### A crystal of required electronic permittivity, sought among crystals of space group I-4

Which of 14 crystals of space group I-4 has an electronic permittivity of 4.94, within 0.10? The electronic permittivity is calculated for one candidate at a time with r2SCAN+D3(BJ) in the unnamed plane-wave code.

The table below lists the band gap for each candidate, taken from earlier calculations.

```
candidate,band gap (eV)
Ca2SiGeN4,4.39
HfGe5N8,2.00
CaMgAlAgS4,2.74
YScV2O8,2.87
Sr2SiGeN4,4.05
MgZnCd2Te4,1.80
BaCaW2S8,1.43
Ba2SiGeN4,2.81
MgZnCd2Se4,1.79
Cd2SiGeN4,1.76
LiGa2AgSe4,1.86
CuAg2PS4,1.58
Mg2SiGeN4,4.09
ScAlCuAgS4,1.80
```

The choice is guided by earlier results for crystals of space group I-4, in which a larger band gap is mostly accompanied by a lower electronic permittivity.

1. For MgZnCd2Te4, the first candidate, the electronic permittivity comes out at 6.80.
2. The result exceeds the target. The next candidate is therefore Sr2SiGeN4, whose band gap is larger at 4.05 eV, and it yields 4.98.

The result falls within the tolerance of the target, so this is the crystal being sought.